## Choosing the biaxial strain in the (010) plane that gives WMoO6 (Pmm2) a target strain normal to the plane

The strain normal to the plane of WMoO6 (Pmm2) is to be brought to 0.313 %, within 0.070 %, by choosing the biaxial strain in the (010) plane. Calculations use PBEsol in VASP. Only the settings -2, -1, +1 and +2 % are available for calculation.

At +2 %, the first run yields -0.709 %. The last result was too low. The relevant physical fact is that a crystal that is stretched in a plane usually gets thinner across it. Accordingly, +1 % was chosen next. This run gave -0.359 %. A linear estimate gives about -0.9 %. The nearest setting that can be used is -1 %. It gives 0.345 %. The target is met within the tolerance. The search ends with this run.